Which of 12 crystals that contain aluminium has a band gap of 2.06 eV, within 0.07 eV? We calculate the band gap with PBE+D3 in GPAW 26.7.0, one candidate at a time.

We know the formation energy of each candidate from earlier calculations, and the table shows these values.

```
candidate      structure  formation energy (eV/atom)
SrAl3Ga             Cmme                       -0.30
AlInO3              R-3c                       -2.24
AlGaIn2S6             R3                       -0.76
AlInS3               R32                       -0.88
Al3SbP2             P3m1                       -0.41
Al2SbP             P-4m2                       -0.33
AlInO3               R32                       -2.24
Li3AlGa2O6          C2/m                       -2.13
AlGaTe2             P3m1                       -0.37
AlGa2InAs4            Pm                       -0.35
AlGa2In2As3P2         Cm                       -0.35
Al2AsP              P3m1                       -0.55
```

Among crystals that contain aluminium, a higher formation energy mostly goes with a smaller band gap, as earlier results show. The search uses this to choose its candidates. A first calculation for AlGa2In2As3P2 yields 0.54 eV. The value falls short, so the search moves to a lower formation energy. Li3AlGa2O6, at -2.13 eV/atom, returns 1.44 eV. Since the value is too low, we choose AlInO3 (R-3c), with a lower formation energy of -2.24 eV/atom. The calculation gives 2.10 eV. With this result, the search has found the crystal it needs.